# Al3Ga2InAs6 (Cm) and its effective hole mass: a scan of share of As replaced by P

This entry records a search for the share of As replaced by P that brings the effective hole mass of Al3Ga2InAs6 (Cm) to 0.125 mₑ, with a tolerance of 0.007 mₑ. Each run uses PBEsol in VASP 6.6.1. The settings open to calculation are limited to 0, 33.3, 50, 75 and 100 %.

The search begins at 50 %, which gives 0.204 mₑ. Too high, but with only one point the direction is unclear. A second run at 0 % gives 0.125 mₑ. That is close enough to the target of 0.125 mₑ, and the search stops after two runs.